Goal: among 12 crystals that contain germanium, one with a mean nearest-neighbour distance of 2.649 Å, within 0.030 Å. The mean nearest-neighbour distance is calculated per candidate with PBE in Quantum ESPRESSO.

The following table gives the known mean atomic mass for each candidate.

```
candidate           mean atomic mass (u)
TiSiGe (Fdd2)                         50
TaFeGe2O6 (Fm-3m)                     48
Cd2CuGeO4 (Cm)                        53
LiCd2Ge (F-43m)                       76
Sc2ZrGeO7 (Cmc2_1)                    33
HfTiSi2Ge2 (F222)                     71
Hf2SiGe (Pmmm)                       114
GePbAsN (P3m1)                        92
SiGe3O8 (Cmmm)                        31
Ti2SiGe (C2/m)                        49
Ge3SnO8 (Immm)                        39
LaSiGe (I-4m2)                        80
```

Within crystals that contain germanium, earlier results show that the mean nearest-neighbour distance is mostly larger when the mean atomic mass is higher. Candidates are chosen with this in mind.

For SiGe3O8, the first candidate, the calculation gives 1.847 Å.

This is too low, so the next candidate has a higher mean atomic mass: LaSiGe, with 80 u. It gives 2.714 Å.

The last two results, joined by a straight line, point to a mean atomic mass near 76 u. Running LiCd2Ge, whose mean atomic mass of 76 u is the nearest among those left, gives 2.963 Å.

LiCd2Ge does not follow the rule of thumb: its result lies further from the target. Other factors besides the mean atomic mass matter, so we continue. Since the value is above the target, the next choice is Cd2CuGeO4, whose mean atomic mass is lower at 53 u. The result is 2.001 Å.

A straight line through the last two results puts the target at a mean atomic mass of about 68 u. Of those left, HfTiSi2Ge2 comes nearest (71 u), and it gives 2.649 Å.

This crystal is the one that was looked for, and the search ends.